The shear modulus of crystals of space group R3 and the search for a target value

The task was to find which of 15 crystals of space group R3 had a shear modulus of 112 GPa, within 3 GPa. The shear modulus was calculated with SevenNet-l3i5 in SevenNet for one candidate at a time. From earlier calculations, the formation energy of every candidate was already known. These values are listed below.

| candidate | formation energy (eV/atom) |
|---|---|
| Y3GaO6 | -3.031 |
| LiAgBi2O6 | -0.889 |
| AlIn3O6 | -1.884 |
| LiTi2SbS6 | -0.999 |
| Li2TaNbO6 | -2.591 |
| LuGaIn2O6 | -2.120 |
| CdSbO3 | -1.210 |
| LuAlGa2O6 | -2.530 |
| Co3IrSi3Ge | -0.519 |
| Cd6Se5S | -0.626 |
| Sc2GaInS6 | -1.168 |
| Y3Al4GaO12 | -3.016 |
| ScAl3O6 | -3.100 |
| Al3GaIn4S12 | -0.676 |
| ScAlGaInS6 | -0.961 |

For crystals of space group R3, earlier results had shown that a higher formation energy mostly went with a lower shear modulus. The next candidate was chosen with this in mind.

First, LuAlGa2O6 was calculated, giving a shear modulus of 75 GPa. Because the result was too low, the search turned to a lower formation energy. Y3GaO6, with a formation energy of -3.031 eV/atom, gave 56 GPa. Against the rule of thumb, Y3GaO6 took the result further from the target. The formation energy was clearly not the only thing that counted, and the search went on. Since the result was below the target, I moved to a lower formation energy and took ScAl3O6 (-3.100 eV/atom). This gave 112 GPa. The result was within the tolerance, so this crystal was the one looked for.